# Control of the volume per atom of Si3Ge3N8 (P-6) by strain along [0001] under uniaxial stress

We searched for the strain along [0001] under uniaxial stress at which the volume per atom of Si3Ge3N8 (P-6) equals 11.338 Å³ to within 0.007 Å³. All runs used PBEsol as implemented in the unnamed plane-wave code. Calculations are available only at -1, -0.5, 0, +0.5 and +1 %.

At 0 %, the first calculation gave 11.373 Å³. So far the result is too high. It is known that stretching a crystal usually gives it more volume. The search therefore moves to -0.5 %. There the value is 11.339 Å³. This lies within the tolerance of the target value. No further runs are needed.